**Search over biaxial strain in the (0001) plane for a target volume per atom in MoN (NiAs type)**

Using VASP with PBEsol, we look for the biaxial strain in the (0001) plane at which the volume per atom of MoN (NiAs type) comes to 9.94 Å³, to within 0.02 Å³. Runs are possible only at 0, +0.75, +1.5 and +2.25 %.

With +1.5 % as the starting point, the value is 10.01 Å³. It is known that stretching a crystal usually gives it more volume. With the current value too high, that points to 0 %, and the run there gives 9.80 Å³. From the last two results, a straight line suggests roughly +1.00 %. The nearest choice is +0.75 %, which gives 9.90 Å³. Between +0.75 % and +1.5 % lies the target, 9.94 Å³, but neither of these neighbouring settings comes within the tolerance. +0.75 % gives the closest result, 9.90 Å³. Interpolating linearly between the two results gives an estimate of about +1.02 %.